The question is which of 14 crystals that contain germanium has a shear modulus of 79.9 GPa, within 4.0 GPa. The shear modulus is calculated with rigid-ion Morse in LAMMPS 22 Jul 2025, one candidate at a time. Earlier calculations give the volume per atom for every candidate. The table lists them.

```
candidate,structure,volume per atom (Å³)
Sr2SiGeO6,Fm-3m,10.83
ZrGe2O6,P-31m,10.45
Ca2SiGeO6,Fm-3m,10.08
Mg3ZnGe4O12,C2,11.44
Sr2TiGeO6,Fm-3m,11.64
ZnGe2O5,P-1,10.57
GeSnO4,P-42_1m,10.63
Ca2Ge3O8,C2/m,11.83
GeO2,Pa-3,8.93
Sr4GeSnO8,C2/m,14.02
MgTiGeO5,Amm2,11.19
ZnGe2O5,Cmcm,10.63
ZrTiGe4O12,C2,13.52
TiGeO4,Cmmm,9.92
```

The choice of candidates relies on earlier results for crystals that contain germanium. There, the shear modulus mostly falls as the volume per atom rises. Those with a larger volume per atom mostly have a lower shear modulus.

Run 1: Sr2SiGeO6. Result: 93.1 GPa. Since the value is too high, Mg3ZnGe4O12 follows. Its volume per atom of 11.44 Å³ is larger. The calculation gives 42.7 GPa. By a straight line through the last two points, the target needs a volume per atom of about 10.99 Å³. Of the remaining crystals, MgTiGeO5 is closest with 11.19 Å³. It yields 81.1 GPa. This crystal matches the target of 79.9 GPa. The search is complete after three runs.